## Finding the biaxial strain in the (11-20) plane at which MnBi (NiAs type) reaches a target net spin moment per atom

For MnBi (NiAs type), which biaxial strain in the (11-20) plane brings the net spin moment per atom to 1.53 μB? We accept a result within 0.01 μB. Calculations are done with LDA, using GPAW 26.7.0. The available settings are -2.25, -1.5, -0.75 and 0 %. No other values can be run.

At −1.5 %, the first run gives 1.47 μB. That is below the target. A single run cannot tell the direction, so we also try −0.75 %. It gives 1.51 μB.

The value moved the right way. It is still short of the target. At 0 %, further on, it is 1.53 μB. Close enough. The search stops after three runs.